Using PBE in the unnamed plane-wave code, we searched for the pressure giving a shortest interatomic distance of 1.880 Å for Al2O3 (corundum), to within 0.001 Å. Only the settings -2, -1, 0, 0.9, 2.1, 4.5, 9, 15, 22.5 and 30 GPa were accessible to the calculations.

At 0 GPa, the first result was 1.874 Å.
So far the value had been too low. As pressure usually brings the atoms closer together, the search continued at -1 GPa, where the result was 1.877 Å.
A linear estimate from the last two runs put the target near -2.00 GPa, so we ran at -2 GPa, the closest setting available. It gave 1.880 Å.
This was within the tolerance, and the search ended after three runs.